Screening crystals that contain ruthenium for a given density of states near the Fermi level

The aim is to find, among 11 crystals that contain ruthenium, one with a density of states near the Fermi level of 0.34 states/eV per atom, within 0.03 states/eV per atom. Candidates are calculated one after the other with LDA in SIESTA.

The following table gives the mean atomic mass of each candidate, known before the search.

| candidate | structure | mean atomic mass (u) |
|---|---|---|
| IrRu5 | P-6m2 | 116 |
| Al4CuRu | C2/m | 45 |
| CuRu3 | P-6m2 | 92 |
| NiRu | P4/mmm | 80 |
| TaCoIrRu | Pmmm | 133 |
| Al3NiCuRu | Amm2 | 51 |
| RuSe2 | P6_3/mmc | 86 |
| SrRu2As2 | I4/mmm | 88 |
| Al2NiRu | P4/mmm | 53 |
| Ta3Ru3P2 | Pm | 114 |
| NbRuN2 | P3m1 | 55 |

Earlier results for crystals that contain ruthenium show that those with a higher mean atomic mass mostly have a higher density of states near the Fermi level. This guides the choice of candidates.

The first candidate is TaCoIrRu. Its density of states near the Fermi level comes out as 0.86 states/eV per atom. The value is too high. The candidate SrRu2As2 has a lower mean atomic mass, 88 u, and its result is 0.33 states/eV per atom. With this result inside the tolerance, the crystal is identified and the search is complete after two runs.